Aim of this series: the pressure giving AuSbSeS (Amm2) a lattice parameter c of 12.124 Å within 0.020 Å, found from runs with CHGNet 0.3.0 in the chgnet package. Runs were possible only at 0, 0.5, 1 and 2 GPa.

The series began at 0 GPa, with a result of 12.357 Å.

So far the result was too high. It is known that pressure usually shortens the lattice parameters. On that basis 0.5 GPa was chosen next. It gave 12.232 Å.

Fitting a straight line to the last two runs gave about 0.93 GPa. The closest setting on hand, 1 GPa, was run next and gave 12.119 Å.

The search ended here, since the result was inside the tolerance. Total: three runs.